The aim is a volume per atom of 30.876 Å³ for Mg3HgTe3S (Pmm2), within 0.010 Å³. The strain along [100] under uniaxial stress required is searched for with PBEsol in the unnamed plane-wave code. No settings other than -1, -0.5, 0, +0.5 and +1 % were considered in the runs.

A first run at 0 % gives 30.830 Å³.

So far the value is too low. +1 % is tried next, since stretching a crystal usually gives it more volume. It gives 30.920 Å³.

Linear estimation from the last two results gives about +0.51 %. At +0.5 %, the nearest setting available, 30.876 Å³ is obtained.

This is within the tolerance, and the search is ended.

The runs are summarised in the following table, in the order in which they were carried out.

```
strain (%),volume per atom (Å³)
0,30.830
1,30.920
0.5,30.876
```